**Finding a match for a given volume per atom in crystals of space group R-3m**

Which of these 12 crystals of space group R-3m has a volume per atom of 10.95 Å³, within 0.90 Å³? We calculate the volume per atom one candidate at a time, using PBE in VASP.

Known mean atomic mass for all candidates:

| candidate | mean atomic mass (u) |
|---|---|
| Cu2H | 42.70 |
| KRu | 70.08 |
| Nb2H3 | 37.77 |
| Cd2Te | 117.47 |
| Bi4Te3 | 174.10 |
| Zn2H3 | 26.76 |
| Zr3AlN3 | 48.95 |
| SrTiTe2 | 97.67 |
| NaHF2 | 15.50 |
| Mg2I | 58.50 |
| ZrWSe3 | 102.40 |
| BiTe | 168.29 |

For crystals of space group R-3m, earlier results show a trend: those with a higher mean atomic mass mostly have a larger volume per atom. The search uses this.

First candidate: BiTe. Its volume per atom is 33.67 Å³.

The result is above target. We move to a lower mean atomic mass and pick Zr3AlN3 (48.95 u). Result: 13.15 Å³.

By a straight line through the last two results, the target lies near 36.16 u in mean atomic mass. Nb2H3 is closest at 37.77 u. It gives 10.75 Å³.

This crystal fits the target 10.95 Å³. The search ends here, after three runs.